**Finding the biaxial strain in the (001) plane that gives MgO (rock salt) a set maximum zone-centre phonon frequency without LO shift**

At which biaxial strain in the (001) plane would the maximum zone-centre phonon frequency without LO shift of MgO (rock salt) come to 423.00 cm⁻¹, within 4.00 cm⁻¹? We answered this with PBE runs in VASP. Only the settings -2.4, -1.6, -0.8 and 0 % were accessible to the calculations.

A first run at 0 % gave 372.79 cm⁻¹. With the first run at one end of the range and its value too low, the remaining settings all lay on one side. We ran -0.8 % next and obtained 397.12 cm⁻¹.

A linear estimate from the last two runs put the target near -1.65 %, so we ran at -1.6 %, the closest setting available. It gave 422.19 cm⁻¹. This was within the tolerance, and the search ended after three runs.